This page records a search among 16 crystals that contain strontium for a formation energy of −2.953 eV/atom (tolerance 0.080 eV/atom). Calculations were done one by one with SevenNet-0 in SevenNet 0.13.0. For each candidate, the volume per atom from earlier calculations is as follows.

| candidate | volume per atom (Å³) |
|---|---|
| Sr2IN (R-3m) | 27.557 |
| Sr4TaNbAl2O12 (I4/mmm) | 12.435 |
| SrTi3Pb2O9 (Amm2) | 12.738 |
| Ba2SrTi3O9 (Pmm2) | 13.185 |
| Ba3Na2Sr3 (R3m) | 53.619 |
| SrPbO3 (I4/mcm) | 15.395 |
| Sr2ZrPbO6 (I4/m) | 14.853 |
| Sr3Hf2NbO9 (P4/mmm) | 14.067 |
| BaSrZrNbO6 (F-43m) | 14.533 |
| Sr2In2O5 (Ima2) | 16.156 |
| SrTiSeO2 (Pmm2) | 18.239 |
| SrCaTi2O6 (Fm-3m) | 12.016 |
| Ba2SrCaZr4O12 (I4/mmm) | 15.004 |
| Sr2ZrHfO6 (Fm-3m) | 14.493 |
| Sr2MgSn2O7 (P-42_1m) | 17.238 |
| Ba2SrHf3O9 (Cmmm) | 14.619 |

I chose the next candidate using a trend from earlier results for crystals that contain strontium: where the volume per atom is larger, the formation energy is mostly higher as well.

I started with Ba3Na2Sr3, which gives 0.012 eV/atom.

Too high. I moved to SrTiSeO2, whose volume per atom is smaller at 18.239 Å³, and got −2.427 eV/atom.

That is too high, so next is a crystal with a smaller volume per atom: Sr4TaNbAl2O12, with 12.435 Å³. It gives −2.997 eV/atom.

That is close enough to −2.953 eV/atom, so the search ends with this crystal.